For 12 crystals of space group Pmm2 that contain phosphorus, a minimum direct gap of 0.84 eV is sought, within 0.05 eV. One candidate at a time is calculated, using G0W0@PBE in VASP 6.6.1. A separate method, PBE, was used earlier to relax the structures. The table below gives the known mean atomic mass of every candidate.

```
candidate    mean atomic mass (u)
Al4SbAs2P                      51
AlGa3As2P2                     56
Ga4SbAsP2                      67
Ga4As3P                        67
AlIn3As2P2                     73
Ga3InAs3P                      72
B4SbAs2P                       43
Ga6AsP5                        54
Al4As3P                        45
Al3Ga3As2P4                    47
Al3GaAs2P2                     45
AlGaIn2AsP3                    62
```

Earlier results for crystals of space group Pmm2 that contain phosphorus show that those with a higher mean atomic mass mostly have a smaller minimum direct gap. This is used to guide the choice.

The first choice is Al4As3P, with a result of 2.06 eV. This is too high. So a crystal with a higher mean atomic mass is taken next: Ga3InAs3P, with 72 u. It gives 0.84 eV. With this crystal, the search is complete after two runs.